Which of 14 crystals that contain magnesium has a longitudinal speed of sound of 4.661 km/s, within 0.200 km/s, was determined by calculating the longitudinal speed of sound of the candidates one by one with PET-OMAD-S in UPET. For each candidate, the mean atomic mass is already known and is given in the table below.

```
candidate,mean atomic mass (u)
MgSnB2O6 (R-3),26
MgAgSn (half-Heusler),84
Mg8GeSn3 (Pm-3m),52
MgPb2SeS2 (P-3m1),97
KMgP (P4/nmm),31
Mg6Bi3Sb (Cm),89
MgAg (CsCl type),66
MgNi3B (Pm-3m),42
Mg2Cd2P2BrCl (C2),56
MgTiAlInN4 (P3m1),34
MgAgSb (half-Heusler),85
CaMgSi (P4/nmm),31
MgSc2AlAg4 (P4/nmm),72
LiMg7 (P-6m2),22
```

The choice of the next candidate was based on earlier results for crystals that contain magnesium, according to which a higher mean atomic mass is mostly accompanied by a lower longitudinal speed of sound.

The calculation for MgSnB2O6, chosen as the first candidate, yielded 7.633 km/s. The result lay above the target. Accordingly, a candidate with a higher mean atomic mass was selected, namely MgSc2AlAg4 (72 u), which gave 4.340 km/s. A straight line through the last two results put the target at a mean atomic mass of about 68 u. Of the candidates left, MgAg came nearest, at 66 u, and gave 4.074 km/s. The value for MgAg runs against the assumed trend and lies further from the target, which shows that more than the mean atomic mass is involved. Further candidates were considered. As the value was too low, Mg2Cd2P2BrCl was taken next because of its lower mean atomic mass of 56 u. A value of 3.404 km/s was obtained. With Mg2Cd2P2BrCl, the result departed from the target despite the rule of thumb, so the mean atomic mass is evidently not decisive on its own. The search was then continued. A crystal with a lower mean atomic mass was required, since the result was too low. For MgTiAlInN4, with 34 u, the calculation yielded 7.439 km/s. Fitting a straight line to the last two results pointed to a mean atomic mass of about 49 u. Next was Mg8GeSn3, with 52 u, the nearest available. Result: 4.567 km/s. This crystal matches the target of 4.661 km/s within the tolerance and was accordingly taken as the result of the search.